**Going through crystals that contain aluminium to match a band gap**

The goal is to find, among 13 crystals that contain aluminium, one with a band gap of 0.92 eV to within 0.07 eV. We compute the band gap candidate by candidate, using PBE in FLEUR. For every candidate, we already know the mean atomic mass, listed here:

| candidate | mean atomic mass (u) |
|---|---|
| Sc3AlGaN5 (Imm2) | 30 |
| AlCuAg (R3m) | 66 |
| AlRuN (P4/nmm) | 47 |
| Sr2TaAlO6 (Fm-3m) | 48 |
| Y4AlN5 (C2/m) | 45 |
| AlGa2Sb3 (Imm2) | 89 |
| AlGaInP3 (P3m1) | 51 |
| Al2Ru3W3Si (P-6) | 104 |
| AlNi (R-3m) | 43 |
| Sc4AlInN6 (C2/m) | 34 |
| La2Al2Au6SiSn (C2/m) | 138 |
| LaAlInAu3 (P2/m) | 145 |
| Al2GaInN4 (P-42m) | 37 |

So for crystals that contain aluminium, earlier results say the mean atomic mass and the band gap mostly move in opposite directions. A higher mean atomic mass tends to mean a smaller band gap, and we pick on that basis. The search opens with La2Al2Au6SiSn, with a band gap of 0.00 eV. The result lies below the target. The next candidate therefore has a lower mean atomic mass, namely Al2Ru3W3Si at 104 u, and gives 0.00 eV. Below the target. Next is AlCuAg, whose mean atomic mass is lower at 66 u, giving 0.00 eV. This undershoots. The search turns to Sc3AlGaN5, whose mean atomic mass is lower at 30 u. The result is 0.88 eV. So this is the crystal we were looking for.